### Choosing the pressure for a target lattice parameter c in Cu2AgAuSn2 (I4mm)

For Cu2AgAuSn2 (I4mm), we search for the pressure that gives a lattice parameter c of 12.8481 Å, with a tolerance of 0.0060 Å. The calculations use PET-OMat-S in UPET. Runs can only be done at the following settings: 0, 1.5, 3 and 4.5 GPa.

Our starting point is 4.5 GPa, with a result of 12.8087 Å.

The result so far is too low. Since pressure usually shortens the lattice parameters, the next run uses 1.5 GPa, which gives 12.8873 Å.

From the last two runs, a linear estimate puts the target at roughly 3.0 GPa. We run at 3 GPa, as close as we can get, and obtain 12.8494 Å.

This is within the tolerance of the target, so the search stops here.